Which of the 10 crystals that contain boron has a band gap of 1.92 eV, give or take 0.20 eV? I checked one candidate at a time with HSE06@PBE calculations in GPAW. Before these calculations, I relaxed the structures with PBE.

Each candidate's mean atomic mass was known in advance:

```
candidate            mean atomic mass (u)
BP (zinc blende)                       21
Sr4MgZnB4O12 (C2/m)                    31
In2BN3 (Cmc2_1)                        47
ZrCdB2O6 (R-3)                         32
NaMgBO3 (C2/c)                         18
CaBHO3 (P2_1/c)                        17
Al2GaBN4 (Fmm2)                        24
AlGa3B2P6 (Cm)                         37
B4P3N (P-43m)                          19
AlB4Sb5 (Imm2)                         68
```

For crystals that contain boron, previous results suggest that the mean atomic mass and the band gap mostly move in opposite directions. Candidates with a higher mean atomic mass should therefore have a smaller band gap, and I chose on that basis. Starting with AlB4Sb5, I got a band gap of 0.66 eV. Too low, so I picked In2BN3, whose mean atomic mass of 47 u is lower. Its result was 1.83 eV. That puts it within the tolerance, so I stopped the search with this crystal.